Screening crystals of space group Cm for a target formation energy

Which of 10 crystals of space group Cm has a formation energy of -0.63 eV/atom, to within 0.03 eV/atom? Each candidate is calculated in turn with PBE+D3(BJ) in VASP 6.6.1. Each candidate's volume per atom is already known from earlier work and is given in the table below.

<table>
<tr><th>candidate</th><th>volume per atom (Å³)</th></tr>
<tr><td>GaSb2AsP2</td><td>26.698</td></tr>
<tr><td>CdSnO2</td><td>18.768</td></tr>
<tr><td>NbWSe4</td><td>20.229</td></tr>
<tr><td>ZrPdWS6</td><td>18.486</td></tr>
<tr><td>GaB3PN3</td><td>11.415</td></tr>
<tr><td>BiSb5Te6Se3</td><td>30.052</td></tr>
<tr><td>Bi4Te5Se</td><td>31.844</td></tr>
<tr><td>ReMo3Se3S5</td><td>18.009</td></tr>
<tr><td>WMo4S10</td><td>17.212</td></tr>
<tr><td>MgZn2Si3N6</td><td>10.577</td></tr>
</table>

Candidates are picked using a trend seen in earlier results for crystals of space group Cm, where a larger volume per atom mostly goes with a higher formation energy.

1. The first candidate is ZrPdWS6, with a formation energy of -0.87 eV/atom.
2. As the result is too low, the search moves to a larger volume per atom, choosing NbWSe4 (20.229 Å³). This gives -0.70 eV/atom.
3. Too low, so GaSb2AsP2 is chosen next for its larger volume per atom of 26.698 Å³. Its result is 0.12 eV/atom.

The search ended without a match. Going by the results so far and the rule that guided the search, the wanted crystal should have a volume per atom between 20.229 Å³ and 26.698 Å³, but none of the untried candidates falls within that range. The closest result was that of NbWSe4, at -0.70 eV/atom.